The question addressed was at which biaxial strain in the (100) plane the strain normal to the plane of Si3GeO8 (C2/m) attains 1.3 %, within 0.3 %. It was answered by PBE calculations performed with VASP 6.6.1. The accessible settings are restricted to -3, -1.5, +1.5 and +3 %, and no runs are possible at any other value.

The first run, at +3 %, gave -2.5 %.

So far the result is too low. It is known that a crystal that is stretched in a plane usually gets thinner across it. Accordingly, -1.5 % is chosen as the next setting, and 1.4 % is obtained.

This lies within the tolerance, and the search is ended.